### Finding the thickness of a hydrogen-capped film with (110) faces that gives C (diamond) the wanted ionisation energy

What we want is the thickness of a hydrogen-capped film with (110) faces at which C (diamond) has an ionisation energy of 3.75 eV, give or take 0.03 eV. To find it, we run HSE06 calculations in VASP 6.6.1. These calculations start from structures relaxed earlier with another method, namely PBE. Our options for the calculation are 3.8, 6.3, 8.8 and 11.4 Å. Any answer has to be one of these.

Starting with 11.4 Å, the result is 3.68 eV.

Because the first run used an extreme setting and undershot, every remaining candidate lies on the same side. Next up is 8.8 Å, and it comes out at 3.76 eV. Close enough to 3.75 eV, and the search ends after two runs.